### A screen of films with (001) faces that contain hydrogen for a chosen ionisation energy

We want to find which of 9 films with (001) faces that contain hydrogen has an ionisation energy of 5.4 eV, within 0.1 eV. We calculate the ionisation energy for one candidate at a time with PBE in VASP. Earlier calculations supply the band gap for all candidates, and I list them here.

```
candidate        crystal structure                     film  band gap (eV)
Rb5H4Cl(001)                I4/mmm                    9.3 Å          2.627
MgH2(001)                   rutile                   15.0 Å          3.386
Rb3B3H8F4(001)                   –   10 Å, F at the surface          5.288
CaMgH4(001)                 P2_1/m                   12.0 Å          2.762
LiH(001)                 rock salt                   22.1 Å          2.398
Li2HIO(001)                   Pnma                    6.6 Å          3.921
RbBH4(001)                       –   10 Å, H at the surface          5.596
Rb3B3H8Cl4(001)                  –  10 Å, Cl at the surface          1.338
Na3HF2(001)                   C2/m                   19.0 Å          3.871
```

The choice follows a trend from earlier results. In films with (001) faces that contain hydrogen, the ionisation energy is mostly higher when the band gap is larger.

For the first candidate, RbBH4(001), we obtain 6.5 eV. Since the last value is too high, the next candidate is Li2HIO(001), with a smaller band gap of 3.921 eV. We obtain 6.0 eV. From a linear estimate based on the last two results, we expect the target near a band gap of 1.911 eV. The nearest remaining candidate is LiH(001), at 2.398 eV, which yields 4.1 eV. A linear estimate from the last two results points to a band gap of about 3.440 eV. MgH2(001) comes closest among those left, with 3.386 eV, and gives 5.4 eV. This matches 5.4 eV within the tolerance, so the search ends here after four runs.